Among 14 crystals that contain cadmium, a crystal with a minimum direct gap of 1.57 eV within 0.08 eV is sought. The minimum direct gap is calculated for one candidate at a time, with PBE0@PBE in GPAW 26.7.0. All structures had previously been relaxed using PBE. Each candidate is listed below with its known mean atomic mass.

```
candidate,mean atomic mass (u)
Zn5CdSe6 (P3m1),76
Mg3Zn2CdO6 (Cm),34
Cd4HgTe5 (Imm2),129
ZnCdSn2O6 (R3),51
CaCdF4 (P4/mmm),38
Cd4TeS3 (Amm2),84
Zn3CdS4 (P3m1),55
MgCdSe2 (R3m),74
Cd3Te2Se (P3m1),112
MgZn2CdTe4 (Cm),97
CdSnO3 (C2/m),56
MgCd3Se4 (P3m1),85
CdTe (wurtzite),120
ZnCd2Te2S (Cm),96
```

A trend is known from earlier results for crystals that contain cadmium: a higher mean atomic mass mostly goes with a smaller minimum direct gap. It is applied here to guide the choice.

A value of 2.74 eV is calculated for the first candidate, MgCdSe2.

With the result too high, MgZn2CdTe4 is calculated next, as its mean atomic mass of 97 u is higher. The value obtained is 2.59 eV.

A higher mean atomic mass is sought because the last value is too high. The candidate CdTe (120 u) is taken and gives 1.99 eV.

As the last value lies above the target, Cd4HgTe5, with a higher mean atomic mass of 129 u, follows. It yields 1.50 eV.

The target of 1.57 eV is met, so this is the crystal that was looked for.